To find a crystal among 9 crystals that contain aluminium whose band gap equals 1.08 eV within 0.05 eV, we calculated the band gap candidate by candidate using PBEsol+D3 in PySCF 2.15.1. Prior to these calculations, the crystal structures were relaxed with r2SCAN. As a guide to the search, the table below lists the mean atomic mass of each candidate, which is already known.

| candidate | mean atomic mass (u) |
|---|---|
| AlGaCu2Te4 (I-4) | 91.8 |
| AlS (Pnnm) | 29.5 |
| AlSb (P4_2/mnm) | 74.4 |
| Al3InAs2P2 (Pmm2) | 50.9 |
| Al2Se3 (Cc) | 58.2 |
| AlN (P4_2/mnm) | 20.5 |
| AlInSbP (Pmm2) | 73.6 |
| AlP (P4_2/mnm) | 29.0 |
| AlCuTe2 (I-42d) | 86.4 |

Earlier results for crystals that contain aluminium link a higher mean atomic mass to a smaller band gap in most cases, and this tendency served as a guide in choosing among them.

1. For the first candidate, AlP, we obtain a band gap of 1.66 eV.
2. As the value lies above the target, the search continued with Al3InAs2P2, which has a higher mean atomic mass of 50.9 u and gives 1.10 eV.

This candidate is accordingly the crystal in question, which brought the search to an end.